# Strain along [11-20] under uniaxial stress as a means of setting the transverse strain of WMo3Se4S4 (P3m1)

Using VASP with PBE+D3(BJ), we determine the strain along [11-20] under uniaxial stress at which the transverse strain of WMo3Se4S4 (P3m1) comes to -0.28 %, allowing a tolerance of 0.05 %. Runs are limited to -3, -1.5, +1.5 and +3 %, and no intermediate settings are available.

The initial calculation at +3 % yields -0.56 %. So far the value is too low. It is known that a crystal that is stretched in one direction usually shrinks across it. The search therefore moves to +1.5 %, which gives -0.28 %. The target value is thus reached within the tolerance, and the search ends at this point.